Target: density of PdTe2 (Pa-3) equal to 6.721 g/cm³ (tolerance 0.100 g/cm³). Varied: share of Te replaced by S. Method: PET-OMat-S, UPET 0.3.1. The permitted settings are 0, 12.5, 62.5, 87.5 and 100 %. No other values can be requested.

At 12.5 %, the first calculation yields 7.718 g/cm³. This is too high. A single run does not show which direction lowers the value, so a second run is made at 0 %. It gives 8.027 g/cm³. From the last two points, a straight line predicts the target at about 53 %. Running at 62.5 %, the nearest available value, gives 6.657 g/cm³. That lies within the tolerance, so no further runs are made.

The runs described above are listed below in the order in which they were made.

```
share replaced (%)  density (g/cm³)
12.5                          7.718
0                             8.027
62.5                          6.657
```